Among 9 crystals with the zinc-blende structure, the search is for one with a lattice parameter a of 4.79 Å within 0.04 Å, using r2SCAN+rVV10 calculations in the unnamed code, one candidate at a time. Already known for all candidates, the mean atomic mass is listed below.

| candidate | mean atomic mass (u) |
|---|---|
| BP | 21 |
| BN | 12 |
| GeC | 42 |
| BSb | 66 |
| PtGe | 134 |
| ZrC | 52 |
| BAs | 43 |
| TaC | 96 |
| HgTe | 164 |

Among crystals with the zinc-blende structure, a higher mean atomic mass has mostly gone with a larger lattice parameter a in earlier results. The choice of candidates follows this trend.

For ZrC, the first candidate, the lattice parameter a comes out as 5.08 Å. The value lies above the target, so the search turns to a lower mean atomic mass and takes GeC, at 42 u. This gives 4.56 Å. Linear estimation from the last two results suggests a mean atomic mass of about 46 u. With 43 u, BAs is the nearest candidate left. It yields 4.78 Å. Thus the crystal being looked for is found after three runs.